## Searching among crystals of space group Imm2 that contain selenium for a particular Debye temperature

Using PET-MAD-S 1.6 in UPET, I searched 10 crystals of space group Imm2 that contain selenium for a Debye temperature of 427 K, within 10 K, one calculation at a time.

I started from earlier calculations, which provide the volume per atom of every candidate, as listed below.

| candidate | volume per atom (Å³) |
|---|---|
| Cd3Te2Se | 33.024 |
| Cu2SiSeS2 | 18.536 |
| MgZn2SeS2 | 21.620 |
| In4Cu4Se5S3 | 23.246 |
| Zr2SeS | 19.197 |
| Zn5SeS4 | 20.180 |
| Hg3Te2Se | 33.559 |
| Al4Cu4Se7S | 21.134 |
| Nb2GeSe | 17.661 |
| Zn3Te2Se | 26.478 |

Earlier results for crystals of space group Imm2 that contain selenium show that those with a larger volume per atom mostly have a lower Debye temperature, and I used this to guide my choice.

I started with Zn5SeS4, which gives 337 K.

That is too low, so next comes a crystal with a smaller volume per atom: Nb2GeSe, with 17.661 Å³. It gives 423 K.

This crystal fits the target of 427 K, and I stopped there after two runs.